Which of 9 crystals of three elements has a minimum optical phonon frequency of 11.9 cm⁻¹, within 2.0 cm⁻¹? The minimum optical phonon frequency is calculated for one candidate at a time, with PBEsol+D3 in SIESTA. For every candidate, the mean atomic mass is known in advance:

```
candidate          mean atomic mass (u)
Al2SbAs (P3m1)                       63
Cd2SeS (P4/mmm)                      84
CaCdF4 (Pmmn)                        38
As2Te2Se (R-3m)                      97
Zn4TeS3 (P3m1)                       61
In2TeSe (P6_3mc)                    109
Zn3Te2S (I-4m2)                      81
Cs2SnI6 (Fm-3m)                     127
CsNa2As (Heusler)                    63
```

We can use a trend here. Earlier results for crystals of three elements show that the minimum optical phonon frequency is mostly lower where the mean atomic mass is higher. This points to the next candidate.

We start with Zn4TeS3. The result is 32.1 cm⁻¹. That is too high. So a crystal with a higher mean atomic mass comes next: Cd2SeS, whose mean atomic mass is 84 u. It gives 39.9 cm⁻¹. This goes against the rule of thumb. Cd2SeS moved the result away from the target. Other factors matter besides mean atomic mass. The search continues. Since the result is too high, the next candidate has a higher mean atomic mass. Cs2SnI6, with 127 u, gives 11.6 cm⁻¹. That is close enough to 11.9 cm⁻¹. The search ends after three runs.